We look for the biaxial strain in the (001) plane that brings the volume per atom of Ag6AuPd (P4/mmm) to 16.895 Å³. A deviation of 0.010 Å³ is allowed. The method is r2SCAN, in GPAW. Runs are possible only at -2.4, -1.6, -0.8 and 0 %.

First run: 0 %. Result: 17.052 Å³. The current value is too high. Physics tells us that stretching a crystal usually gives it more volume. This points to −1.6 %, which gives 16.891 Å³. This is within the tolerance. The search ends.